Determination of the biaxial strain in the (001) plane at which NaCuS (P4/nmm) attains a prescribed volume per atom

For NaCuS (P4/nmm), the biaxial strain in the (001) plane is sought at which the volume per atom amounts to 16.75 Å³, with a tolerance of 0.03 Å³. Calculations with PBEsol in GPAW serve to find it. The settings open to calculation are restricted to 0, +1, +2 and +3 %.

At 0 %, the first run yields 16.39 Å³. The value obtained so far is too low. Since stretching a crystal usually gives it more volume, the next run is made at +1 %, which gives 16.57 Å³.

If the last two runs are joined by a straight line, the target is reached at about +2.0 %. The nearest setting that can be used is +2 %, where the value is 16.76 Å³. With this result the target of 16.75 Å³ is reached within the tolerance, and the search is ended.